The strain along [100] under uniaxial stress is sought at which Si5Ge3 (Cm) has a uniaxial stress of 2.302 GPa within 0.200 GPa. Each run is a PET-OMat-S calculation in UPET. The choice of setting is restricted to -1.5, -0.75, +0.75 and +1.5 %.

The first run, at +0.75 %, gives 1.132 GPa. Because more stretching needs more tensile stress, a value that is too low calls for a move to +1.5 %. That setting gives 2.217 GPa. The target 2.302 GPa is met within the tolerance, which ends the search after two runs.